### Choosing the biaxial strain in the (001) plane that gives PbTiO3 (P4mm) a wanted minimum direct gap

The task is to find the biaxial strain in the (001) plane that gives PbTiO3 (P4mm) a minimum direct gap of 2.70 eV. The result may differ from the target by 0.02 eV. Each run uses TASK in GPAW. The structures used here were not relaxed with the same method. Their relaxation had been done with PBEsol. The only settings that can be computed are 0, +0.8, +1.6 and +2.4 %.

The first run is at 0 %. It gives 3.19 eV. With the starting setting at the edge of what is available and its result above the target, the search can only proceed in one direction. It moves to +0.8 %, where the calculation returns 2.95 eV. A linear estimate from the last two runs puts the target near +1.63 %. The closest setting that can be used is +1.6 %. The run there gives 2.77 eV. The change was in the right direction. It was too small. A run further on, at +2.4 %, gives 2.65 eV. Between +1.6 % and +2.4 % the result passes the target of 2.70 eV. Neither of these neighbouring settings lands within the tolerance. There is no further setting between them. The closest is +2.4 %, giving 2.65 eV. Linear interpolation places the target at about +2.07 %.

All runs from this section appear in the table below. They are given in the order in which they were made.

```
strain (%)  minimum direct gap (eV)
0                              3.19
0.8                            2.95
1.6                            2.77
2.4                            2.65
```